## A search of crystals that contain indium for a target mean nearest-neighbour distance

Here we search 15 crystals that contain indium for one with a mean nearest-neighbour distance of 2.519 Å, accepting a deviation of 0.040 Å. The calculations, made one candidate at a time, use PET-OMat-S in UPET 0.3.1. For every candidate the mean atomic mass is already known, as listed in the following table.

```
candidate            mean atomic mass (u)
InTlS2 (P6_3/mmc)                      96
LaInAu (P-62m)                        150
YAl10InN12 (P-1)                       27
Al3GaInSb5 (Pm)                        87
TbInCu (P-62m)                        112
Al2GaIn2P5 (R3m)                       51
Ga3In3SbAs2P3 (Pm)                     77
MnInGe (P4/nmm)                        81
Ga4In2As5N (Cm)                        75
NaIn2 (P6/mmm)                         84
Al3Ga4InSb4As4 (Pm)                    79
InAu2 (Amm2)                          170
AlIn2SbP2 (P3m1)                       73
In4SbAsP2 (P-42m)                      90
ScInB2O6 (R-3)                         28
```

It helps to know a trend seen in earlier results for crystals that contain indium: a higher mean atomic mass usually comes with a larger mean nearest-neighbour distance. We rely on this trend when picking candidates.

We begin with MnInGe. Its mean nearest-neighbour distance comes out as 2.626 Å.

The result exceeds the target. Following the rule of thumb, we move to a lower mean atomic mass and calculate AlIn2SbP2, whose mean atomic mass is 73 u. The result is 2.532 Å.

This is the crystal we were looking for, and the search ends here after two runs.